Which of 13 crystals with the wurtzite structure has a band gap of 2.16 eV, within 0.10 eV? Calculations with PBEsol in GPAW answer this, one candidate at a time. Before these calculations were made, the structures had been relaxed with a different method, r2SCAN. For guidance we have the mean atomic mass of each candidate, which is known in advance and given in the following table.

| candidate | mean atomic mass (u) |
|---|---|
| MgS | 28.18 |
| AlN | 20.49 |
| GaAs | 72.32 |
| ZnO | 40.69 |
| CdO | 64.20 |
| SiC | 20.05 |
| InP | 72.90 |
| PtSi | 111.58 |
| GaN | 41.87 |
| AlSb | 74.37 |
| PtS | 113.57 |
| GeSn | 95.67 |
| ZnSe | 72.18 |

Earlier results for crystals with the wurtzite structure show that those with a higher mean atomic mass mostly have a smaller band gap. This guides the choice among the candidates. For the first candidate, GaN, the band gap is found to be 1.94 eV. As the last result is too low, we move to ZnO, whose mean atomic mass is lower at 40.69 u, and obtain 0.68 eV. Contrary to the rule of thumb, ZnO takes the result further from the target, which shows that the mean atomic mass is not the only factor at work. We continue the search all the same. To raise the result, a crystal with a lower mean atomic mass is chosen, namely SiC at 20.05 u, and it yields 2.19 eV. With this value inside the tolerance, the crystal in question has been found.